### Screening of crystals of space group P-6m2 by shear modulus

The task is to find a crystal with a shear modulus of 119.65 GPa, within 5.00 GPa, among 13 crystals of space group P-6m2. Calculations run one by one with PBEsol in VASP 6.6.1. The following table gives the mean nearest-neighbour distance of each candidate. All values come from earlier calculations.

| candidate | mean nearest-neighbour distance (Å) |
|---|---|
| HfW5N6 | 2.1555 |
| W2SiGe | 2.5168 |
| Zn3Pt | 2.6457 |
| Sc5AlN6 | 2.0995 |
| NaSr2AsI2 | 3.1696 |
| In2CuAg | 2.7825 |
| KSr2AsI2 | 3.2810 |
| RbSr2AsI2 | 3.3192 |
| Os7Re | 2.6699 |
| CsSr2AsI2 | 3.3464 |
| BaLiSb | 3.0394 |
| MgCuSe2 | 2.5107 |
| SrScGeH | 2.4350 |

Known trend for crystals of space group P-6m2: as mean nearest-neighbour distance rises, shear modulus mostly falls. The choice of candidates follows this. The search starts with NaSr2AsI2, which gives 11.27 GPa. The value is too low, so the search moves to a smaller mean nearest-neighbour distance. W2SiGe has 2.5168 Å, and its result is 116.23 GPa. The target was 119.65 GPa. This crystal meets it. No further candidates are needed.